We search for the biaxial strain in the (001) plane that brings the volume per atom of TaNb3N4 (Pmm2) to 11.4 Å³, with a tolerance of 0.1 Å³. Each run uses PBEsol in VASP. Only the settings 0, +1.5, +3 and +4.5 % are available for runs.

The first run, at 0 %, gives 10.7 Å³.

It is known that stretching a crystal usually gives it more volume. The value so far is too low, so the next run uses +1.5 %, with a result of 10.9 Å³.

The linear estimate from the last two runs is about +5.2 %. We use the closest setting, +4.5 %, and get 11.4 Å³.

This meets the target of 11.4 Å³ within the tolerance, and the search stops.